To find which of 11 crystals of space group Fd-3m has a mean nearest-neighbour distance of 1.73 Å within 0.02 Å, I calculated the candidates one by one with PET-OMAD-S+D3(BJ) in UPET. I used the already known mean atomic masses of the candidates, collected in the following table.

```
candidate	mean atomic mass (u)
SiO2	20.03
Sn3N4	58.88
TiO2	26.62
La2Zr2O7	52.02
Ge3N4	39.13
GeO2	34.88
P2O3	21.99
Si3N4	20.04
La2Ti2O7	44.14
Ge2Bi2O7	61.38
SnO2	50.24
```

Earlier results for crystals of space group Fd-3m show that those with a higher mean atomic mass mostly have a larger mean nearest-neighbour distance. I used this to guide the choice of the next candidate.

1. The first candidate is SiO2, whose mean nearest-neighbour distance comes out as 1.61 Å.
2. The value is below the target. Moving to a higher mean atomic mass, I calculated GeO2, whose mean atomic mass is 34.88 u, and found 1.72 Å.

With this result, the crystal meets the target value 1.73 Å, and no further candidates were needed.